**Screening crystals of space group Pmm2 by maximum zone-centre phonon frequency without LO shift**

Which of 12 crystals of space group Pmm2 has a maximum zone-centre phonon frequency without LO shift of 745 cm⁻¹, within 20 cm⁻¹? The maximum zone-centre phonon frequency without LO shift is calculated with MACE-MPA-0 in MACE, one candidate at a time.

The table lists the mean nearest-neighbour distance of each candidate, taken from earlier calculations.

| candidate | mean nearest-neighbour distance (Å) |
|---|---|
| ZrSiGe2 | 2.53 |
| Zr2TiNbSi4 | 2.63 |
| GaInAsP | 2.51 |
| TaZn2SbAs4 | 2.52 |
| Al2GaBAs4 | 2.36 |
| Cd6B2C3O3 | 1.92 |
| Ba2LaCu2BiO7 | 2.24 |
| In2Ag4SnSb | 2.95 |
| Ta3Co5Rh2Ru2 | 2.65 |
| In4Sb3P | 2.72 |
| ScCuSeO | 2.15 |
| Cu12Sn3Sb | 2.63 |

Among crystals of space group Pmm2, a larger mean nearest-neighbour distance has mostly gone with a lower maximum zone-centre phonon frequency without LO shift in earlier results. The choice follows this trend.

First: In2Ag4SnSb. Result: 134 cm⁻¹. Below the target. GaInAsP has a smaller mean nearest-neighbour distance, 2.51 Å, and gives 309 cm⁻¹. Too low. Next comes ScCuSeO, with a smaller mean nearest-neighbour distance of 2.15 Å. Result: 424 cm⁻¹. The result falls short of the target, so a crystal with a smaller mean nearest-neighbour distance follows. Cd6B2C3O3, with 1.92 Å, gives 1469 cm⁻¹. The search ends here without a match. Going by the results so far and the search rule, the wanted crystal should have a mean nearest-neighbour distance between 1.92 Å and 2.15 Å. None of the untried candidates falls in that range. The closest result was that of ScCuSeO, at 424 cm⁻¹.